There are 8 candidates, all of them sheets that contain hafnium. We want one with an effective hole mass of 0.25 mₑ, accurate to 0.01 mₑ. The calculations use r2SCAN+D3(BJ), run in VASP 6.6.1.

The table lists the band gap of each candidate. These values come from earlier calculations.

| candidate | form | band gap (eV) |
|---|---|---|
| ZrHf2Se6 | 2 layers | 0.83 |
| HfSn2SeS5 | single layer | 1.09 |
| Hf2SnS6 | 2 layers | 1.36 |
| ZrHfS4 | 2 layers | 1.47 |
| ZrHf2TiBr4N4 | 2 layers | 1.49 |
| ZrHf2TiS8 | 3 layers | 0.93 |
| HfPt2S6 | 2 layers | 1.54 |
| HfSe2 | single layer | 0.99 |

Among sheets that contain hafnium, a larger band gap mostly goes with a larger effective hole mass. This is known from earlier results. It helps us choose the next candidate. A first calculation for Hf2SnS6 yields an effective hole mass of 0.43 mₑ. Too high. Next comes HfSn2SeS5, with a smaller band gap of 1.09 eV. It yields 0.38 mₑ. The last result lies above the target. We pick ZrHf2TiS8, since its band gap of 0.93 eV is smaller. Its result is 0.25 mₑ. This lies within the tolerance. The search therefore stops at this crystal.